Finding the biaxial strain in the (110) plane that gives WSi2 (I4/mmm) a chosen mean nearest-neighbour distance

At what biaxial strain in the (110) plane does the mean nearest-neighbour distance of WSi2 (I4/mmm) come to 2.575 Å, give or take 0.004 Å? This search answers the question with optB88-vdW calculations run in CP2K 2026.2. Runs are available at -3, -1.5, 0, +1.5 and +3 % and at no other settings.

A first calculation at 0 % returns 2.608 Å. The value obtained so far is too high. Since stretching a crystal usually moves its atoms apart, the next run uses -1.5 %, which gives 2.575 Å. That is within the tolerance, and the search stops here, after two runs in total.